Task: find the pressure that brings the Drude plasma energy of Cu (fcc) to 9.358 eV (tolerance 0.006 eV). Method: r2SCAN, program: the unnamed code. Admissible settings: 0, 1.5, 3 and 4.5 GPa. No intermediate values can be computed.

The search begins at 0 GPa, where the value is 9.249 eV. The first run, made at the end of the available range, gave too low a value. This leaves the settings on one side only. Of these, 1.5 GPa is next, and it yields 9.287 eV.

A line through the last two points meets the target at about 4.3 GPa. The run at 4.5 GPa, the nearest setting, yields 9.360 eV. This meets the target 9.358 eV within the tolerance. The search ends, having taken three runs.